I want the biaxial strain in the (0001) plane that brings the minimum direct gap of Al2GaSb2As (P3m1) to 0.74 eV, within 0.01 eV, and I find it through r2SCAN calculations in GPAW. In this workflow I am limited to the settings -2.25, -1.5, -0.75 and 0 %.

I start at 0 %, which gives 0.66 eV.

Because the first run, at the end of the range, gave a value that was too low, I could only move in one direction. I chose -1.5 % and obtained 0.74 eV. This result is close enough to the target of 0.74 eV, and I end the search after two runs.